Matching a target volume per atom within crystals that contain rhodium

This search covers 13 crystals that contain rhodium. It looks for a volume per atom of 23.831 Å³, within 0.500 Å³. Each run is a PBE calculation in the unnamed code for a single candidate.

The table lists the known mean atomic mass of each candidate.

| candidate | mean atomic mass (u) |
|---|---|
| LaInRh (P-62m) | 119 |
| CoNiCuRh (Pmm2) | 71 |
| ZnRh2O4 (spinel) | 48 |
| RhIr3O8 (P2/m) | 67 |
| Co3Ni2CuRh2 (Fmm2) | 70 |
| PtRhPb4 (I422) | 188 |
| Mn2In3Rh2Sb (Pm) | 98 |
| RhRu3 (P-6m2) | 102 |
| Co2Pt3Rh (P4/mmm) | 134 |
| Al6CoRh3Ru2 (Pmmm) | 61 |
| Co3Rh3WMo (P-4m2) | 96 |
| FeCuRh2F12 (P-1) | 35 |
| Al6NiRh3Ru2 (Pmmm) | 61 |

Guide for the search: earlier results for crystals that contain rhodium. In these, the volume per atom is mostly larger where the mean atomic mass is higher.

The search starts with Mn2In3Rh2Sb. The calculated volume per atom is 18.337 Å³. Since the value is too low, Co2Pt3Rh follows. Its mean atomic mass of 134 u is higher. The calculation gives 13.966 Å³. With Co2Pt3Rh, the value moved the wrong way. So the mean atomic mass alone does not decide the outcome. Since the value is too low, PtRhPb4 follows. Its mean atomic mass of 188 u is higher. The calculation gives 23.704 Å³. Its value meets the target of 23.831 Å³ within the tolerance. The search stops with this crystal.